The aim is to find, among 11 crystals of four elements, a crystal whose elastic constant C44 equals 100.48 GPa to within 3.00 GPa. Candidates are evaluated successively by MACE-MPA-0+D3(BJ) calculations with MACE.

The mean nearest-neighbour distance of each candidate, known from earlier calculations, is listed below.

| candidate | structure | mean nearest-neighbour distance (Å) |
|---|---|---|
| AlGaIn2Se6 | P-6m2 | 2.56 |
| Lu2AlGaO6 | P-6m2 | 1.96 |
| AlGaIn2O6 | P-6m2 | 1.97 |
| ZrHfGe2O8 | I-4 | 1.85 |
| AlGaIn2S6 | P-6m2 | 2.43 |
| Zn2Cd2TeSe3 | R3m | 2.55 |
| Zn4Si3GeSb8 | P-4 | 2.60 |
| BaLi2Ta2O7 | I4/mmm | 2.06 |
| YGaCO | P6_3mc | 2.05 |
| Sb3AsTe4Se2 | R3m | 2.91 |
| LiLaSn2O6 | Fm-3m | 2.18 |

Among crystals of four elements, previous calculations indicate that a larger mean nearest-neighbour distance generally accompanies a lower elastic constant C44, and the selection is made accordingly. We begin with Lu2AlGaO6, for which the elastic constant C44 comes out as 129.55 GPa. With the result too high, LiLaSn2O6 is selected for its larger mean nearest-neighbour distance (2.18 Å). Its calculated value is 70.47 GPa. The linear estimate based on the preceding two results gives a mean nearest-neighbour distance of roughly 2.07 Å. We therefore calculate BaLi2Ta2O7 (2.06 Å), the closest remaining candidate, and obtain 82.15 GPa. The result being too low, the search proceeds to AlGaIn2O6, whose mean nearest-neighbour distance of 1.97 Å is smaller. It returns 102.51 GPa. This crystal is therefore the one sought, and the search ends after four runs.